At which share of Ga replaced by Al does the lattice parameter c of GaAgO2 (R-3m) come to 18.39 Å, within 0.01 Å? We answer this with PBEsol runs in VASP 6.6.1. The setup allows runs at 0, 25, 50, 75 and 100 % and at no other settings.

Starting point 0 %. Result: 18.52 Å.

The first run sits at an end of the available settings and comes out too high. That leaves settings on one side only. Next is 50 %, which gives 18.39 Å. The value is close enough to 18.39 Å, so the search closes after two runs.